Using PBE in FLEUR MaX-R8.1, we will calculate the effective hole mass of 12 crystals of three elements one by one until we find one at 0.41 mₑ, allowing a deviation of 0.03 mₑ. Before these calculations, the crystal structures had been relaxed with PBEsol. Before we start, let's look at the band gap of each candidate, as found in earlier calculations.

| candidate | band gap (eV) |
|---|---|
| ScInN2 (I4_1/amd) | 1.6 |
| ScHF2 (P4/mmm) | 3.1 |
| YAlN2 (R3m) | 1.9 |
| ZnBeS2 (P3m1) | 3.1 |
| Cs3I2Br (I4/mmm) | 4.0 |
| CdPbSe2 (R-3m) | 0.4 |
| ScAlO3 (R3m) | 4.1 |
| BaMg2Sb2 (P-3m1) | 0.9 |
| AlGaS3 (R3c) | 1.7 |
| Ca2SeS (P4/mmm) | 2.1 |
| ScAlO3 (R3c) | 4.8 |
| Zr2SN2 (P6_3/mmc) | 0.6 |

Earlier results for crystals of three elements show that those with a larger band gap mostly have a larger effective hole mass. We can use this to guide the choice.

Starting with YAlN2, the calculation yields 2.27 mₑ.

The value lies above the target. A crystal with a smaller band gap is therefore next: CdPbSe2, whose band gap is 0.4 eV. It gives 0.42 mₑ.

That value is close enough to the target of 0.41 mₑ, and this crystal is the one the search was after. It took two runs.